## Finding the pressure at which Ga3B2SbAs3N3 (P31m) reaches a set volume per atom

Question: at which pressure does the volume per atom of Ga3B2SbAs3N3 (P31m) reach 15.07 Å³, within 0.04 Å³? I answer it with PET-OMat-S calculations in UPET. My calculations are restricted to 0, 1.5, 3 and 4.5 GPa, so the answer has to come from those runs.

First run at 3 GPa: 14.82 Å³.

The value so far is too low. Since pressure lowers the volume per atom, I moved to 0 GPa, which gives 15.31 Å³.

From a straight line through the last two runs the target should lie at about 1.5 GPa. At 1.5 GPa, the closest I can use, I get 15.05 Å³.

The result matches the target of 15.07 Å³ closely enough, so I end the search.

Below is each run from the steps above, kept in the order I carried them out.

```
pressure (GPa)  volume per atom (Å³)
3                              14.82
0                              15.31
1.5                            15.05
```